### Choosing the biaxial strain in the (001) plane for Mo (bcc) to reach a set density

This search looks for the biaxial strain in the (001) plane that brings the density of Mo (bcc) to 10.29 g/cm³, with a tolerance of 0.01 g/cm³, using EAM calculations run in LAMMPS 22 Jul 2025. We were able to run the calculations at -0.75, 0, +0.75 and +1.5 %, and at no other settings.

At 0 %, the starting point, the result is 10.19 g/cm³. With the value too low, the choice of the next setting follows from the fact that stretching a crystal usually lowers its density. Accordingly, −0.75 % is tried next, and it yields 10.29 g/cm³. The result is close enough to the target of 10.29 g/cm³, and the search stops after two runs.